Setting the strain along [100] under uniaxial stress so that Sn2IF3 (Cmcm) has the required volume per atom

Problem: at which strain along [100] under uniaxial stress does the volume per atom of Sn2IF3 (Cmcm) reach 22.88 Å³, to within 0.01 Å³? This is answered by calculations with PET-MAD-S 1.6 in UPET 0.3.1. We may carry out runs at -0.5, 0, +0.5 and +1 % and at no intermediate or additional settings.

Starting at 0 %, the calculation gives 22.93 Å³. The value so far is too high. Since stretching a crystal usually gives it more volume, the next setting to try is −0.5 %, which gives 22.88 Å³. This falls within the tolerance, which ends the search.